The volume per atom of CaSb2O6 (P-31m) depends on the strain along [1-100] under uniaxial stress. We look for the strain along [1-100] under uniaxial stress at which it equals 13.97 Å³, within 0.01 Å³. All runs use SevenNet-0 in SevenNet. The calculations are limited to the settings 0, +0.75, +1.5 and +2.25 %.

A first calculation at 0 % yields 13.91 Å³.

The value so far is too low. We know that stretching a crystal usually gives it more volume. This tells us which side to search. The next setting is +1.5 %, and it gives 13.97 Å³.

The result agrees with the target 13.97 Å³ within the tolerance. We stop after two runs.